The question is which share of Ge replaced by As brings the distance to the site's neighbours of Si3Ge2C (Cm) to 2.4152 Å, within 0.0010 Å. Each run uses PET-OMat-S in UPET 0.3.1. Runs can be made at 0, 8.33, 12.5 and 25 % and at no other settings.

At 8.33 %, the result is 2.4120 Å.

One run cannot tell which way raises the value. A run at 0 % gives 2.3739 Å.

Wrong direction. The next run, at 12.5 % on the other side, gives 2.4145 Å.

That meets the target: at 12.5 %, the result is 2.4145 Å, against 2.4152 Å, after three runs.